Which of 10 crystals of four elements has a transverse speed of sound of 2.79 km/s, within 0.10 km/s? The candidates are calculated one by one with PBE in VASP. The following table lists the volume per atom of the candidates, taken from earlier calculations.

\begin{tabular}{lr}
\hline
candidate & volume per atom (Å³) \\
\hline
BaZrAg2Te4 (Cmm2) & 35.79 \\
Ba2GdSbO6 (Fm-3m) & 15.78 \\
YSc2GaN4 (P4/mmm) & 12.13 \\
Zn2Cd2SeS3 (P3m1) & 23.96 \\
BaTiSO2 (Pm) & 18.61 \\
Cs2Ca2BrCl5 (I4/mmm) & 33.59 \\
B6Sb3As2P (P31m) & 15.75 \\
MgZn2CdSe4 (P-42m) & 25.89 \\
Li3LaBiP (P3m1) & 21.11 \\
Hg3TeSeS (P3m1) & 31.48 \\
\hline
\end{tabular}

For crystals of four elements, earlier results indicate that the transverse speed of sound is mostly lower where the volume per atom is larger. The choice of the next candidate follows this.

Starting with Li3LaBiP, the calculation gives a transverse speed of sound of 2.37 km/s. This is too low, so a crystal with a smaller volume per atom is taken next: BaTiSO2, whose volume per atom is 18.61 Å³. It gives 2.54 km/s. A straight line through the last two results puts the target at a volume per atom of about 14.93 Å³. Of the remaining candidates, B6Sb3As2P comes nearest (15.75 Å³), and it gives 4.37 km/s. A straight line through the last two results puts the target at a volume per atom of about 18.22 Å³. Ba2GdSbO6 comes nearest among those left, at 15.78 Å³. It gives 3.26 km/s. After four runs, no crystal satisfying the criterion has been found. The results obtained and the rule that directed the search indicate a volume per atom in the range from 15.78 Å³ to 18.61 Å³ for the wanted crystal. No candidate that has not yet been tried lies in this range. The nearest value recorded is 2.54 km/s, for BaTiSO2.